Setting strain along [001] under uniaxial stress to reach a chosen band gap in CsRbTeI6 (F-43m)

This brief records a search for the strain along [001] under uniaxial stress that brings the band gap of CsRbTeI6 (F-43m) to 1.06 eV, to within 0.01 eV, using PBEsol as implemented in VASP 6.6.1. The runs were restricted to 0, +1.5, +3 and +4.5 %, and no other settings can be evaluated.

The first run, at 0 %, gives 1.11 eV. An extreme setting was used for the first run, and the resulting value exceeded the target. The remaining settings all lie on one side of it. Of these, +1.5 % came next and gave 1.06 eV. The target is thereby reached within the tolerance, which ends the search after a total of two runs.